To find the pressure that brings the density of Al2GaSbAs2 (I-4m2) to 4.635 g/cm³ (within 0.020 g/cm³), I ran a series of PBE calculations in Quantum ESPRESSO 7.5. My runs are limited to 0, 2, 4 and 6 GPa, with nothing in between.

First I tried 2 GPa. That gives 4.393 g/cm³. The result so far is too low, and pressure raises the density. That points to 6 GPa, and the run there gave 4.634 g/cm³. That meets the target: at 6 GPa I get 4.634 g/cm³, after two runs in total.